At which biaxial strain in the (001) plane does the electronic permittivity of Ba2TiSnO6 (Fm-3m) reach 5.284, within 0.007? This section answers the question with PBEsol calculations in VASP. The set of allowed settings is limited to -2.4, -1.2, 0, +1.2 and +2.4 %.

As a starting point, we take 0 %. The result is 5.314. The value is above the target. With only one run, the direction is not yet known, so we try −2.4 % next, which gives 5.250.

From the last two runs, a linear estimate gives about −1.1 %. The run at −1.2 %, the nearest setting available, yields 5.281. This meets the tolerance, and the search finishes.